At what biaxial strain in the (0001) plane does the band gap of Si3SnC4 (P3m1) reach 2.303 eV, within 0.010 eV? We answer this with GLLB-SC calculations in GPAW. The crystal structures had been relaxed with PBEsol before these calculations. Runs are limited to 0, +1, +2 and +3 %, and no intermediate settings are available.

The initial calculation at 0 % yields 2.095 eV.

A value that is too low at the outermost setting leaves only one direction for the search. The next run therefore used +1 %, and the value obtained was 2.209 eV.

Drawing a straight line through the two most recent points gives about +1.8 % for the target. The closest setting we can use is +2 %, and it yields 2.305 eV.

The result is within the tolerance of the target value, so no further runs are needed.

A summary of these runs, in the order in which they were performed, is given in the following table.

| strain (%) | band gap (eV) |
|---|---|
| 0 | 2.095 |
| 1 | 2.209 |
| 2 | 2.305 |